I am searching 12 crystals that contain arsenic for a maximum zone-centre phonon frequency without LO shift of 427.9 cm⁻¹, within 6.0 cm⁻¹, calculating one candidate at a time with LDA in VASP 6.6.1. From earlier calculations I already have the bulk modulus of each candidate:

\begin{tabular}{lrr}
\hline
candidate & structure & bulk modulus (GPa) \\
\hline
Al3SbAsP & Imm2 & 71.7 \\
AlGa2As3 & P3m1 & 75.0 \\
Al3As2P & Imm2 & 79.9 \\
Al2AsP & Pmn2\_1 & 82.3 \\
In4Sb2AsP & I-4 & 54.7 \\
In6Sb2As3P & Pmm2 & 56.1 \\
Al3SbAsP & P3m1 & 70.3 \\
AlBAsN & R3m & 159.3 \\
Al6Sb2As3P & Pmm2 & 69.9 \\
Al2In2SbAs3 & Pm & 62.3 \\
GaInSbAs & P3m1 & 57.6 \\
LiZnAs & half-Heusler & 66.2 \\
\hline
\end{tabular}

Among crystals that contain arsenic, a higher bulk modulus has mostly gone with a higher maximum zone-centre phonon frequency without LO shift in earlier results, so I let that guide the choice.

Starting with LiZnAs, I get a maximum zone-centre phonon frequency without LO shift of 338.8 cm⁻¹.

Too low. I moved to Al2AsP, whose bulk modulus is higher (82.3 GPa), and got 431.3 cm⁻¹.

Good enough: this crystal meets the target, and it took two runs.